The question was at which biaxial strain in the (001) plane the volume per atom of HfTi3Si4 (Pm) would be 15.71 Å³, with a tolerance of 0.03 Å³. It was answered by runs with PBE in VASP. Only the settings -0.75, 0, +0.75 and +1.5 % were open to calculation.

The search began at 0 %, where the calculation gave 15.52 Å³. +1.5 % was tried next and gave 15.79 Å³. It had been chosen because the value was too low and because stretching a crystal usually gives it more volume. A straight line through the last two runs reached the target at about +1.06 %. The nearest available setting, +0.75 %, gave 15.65 Å³. Neither +0.75 % nor +1.5 % gave a result within the tolerance, although the two settings were neighbours and their results enclosed the target of 15.71 Å³. Of the two, +0.75 % was closer, with 15.65 Å³. The target would have been reached at about +1.07 % on a straight line between them.